## Solution: a crystal among crystals of space group P321 that contain nitrogen with a set Young's modulus

The task is to find, among 9 crystals of space group P321 that contain nitrogen, one whose Young's modulus is 175.9 GPa to within 5.0 GPa. Each candidate is calculated separately with MACE-MPA-0 in MACE 0.3.16.

Earlier calculations give the mean nearest-neighbour distance of each candidate, as listed in the table below.

```
candidate,mean nearest-neighbour distance (Å)
NbVN2,2.002
Ta5W5N12,2.083
Ta5Nb5N12,2.136
TaNbN2,2.069
Ta5V5N12,2.048
Ta5Cr5N12,2.050
NbMoN2,2.038
TiNbN2,2.046
Co3Ni3N2,1.859
```

The choice is guided by earlier results for crystals of space group P321 that contain nitrogen, in which a larger mean nearest-neighbour distance mostly comes with a higher Young's modulus.

We begin with TaNbN2. Its Young's modulus comes out as 265.6 GPa. Since the value is too high, we choose NbMoN2, whose mean nearest-neighbour distance is smaller, at 2.038 Å. Its result is 115.7 GPa. From a straight line through the two latest results, we expect the target near a mean nearest-neighbour distance of 2.050 Å. The nearest remaining candidate is Ta5Cr5N12, with 2.050 Å, which gives 178.2 GPa. No further crystals need to be checked, since this one is within the tolerance of the target.